The aim is to identify, among 11 crystals of space group R3m that contain selenium, a crystal whose minimum optical phonon frequency is 43.4 cm⁻¹ within 4.0 cm⁻¹. Candidates are calculated sequentially with PET-OMat-S, using UPET 0.3.1.

The candidates and their bulk modulus, known from earlier calculations, are as follows.

```
candidate    bulk modulus (GPa)
MgAl4As4Se                61.51
Zn5Te3Se2                 46.03
Mg5Se4S                   46.12
NaCrSeS                   52.70
CdNiSe2                   55.54
SnPb4TeSe4                38.63
MnCuTeSe                  64.52
Mg2Cd2TeSe3               41.26
LiCrSeS                   55.39
Zn4CdSe3S2                56.75
KCrSeS                    48.59
```

Among crystals of space group R3m that contain selenium, a higher bulk modulus has in earlier results mostly gone with a higher minimum optical phonon frequency, and the choice is made accordingly.

MnCuTeSe is calculated first. Its minimum optical phonon frequency is 57.9 cm⁻¹. Since the value exceeds the target, the search moves to a lower bulk modulus and takes Zn4CdSe3S2 (56.75 GPa). Its result is 33.6 cm⁻¹. A straight line through the last two results places the target at a bulk modulus of about 59.88 GPa. Of the remaining candidates, MgAl4As4Se comes closest, at 61.51 GPa, and gives 42.0 cm⁻¹. This meets the target within the tolerance, and the crystal sought is thus identified.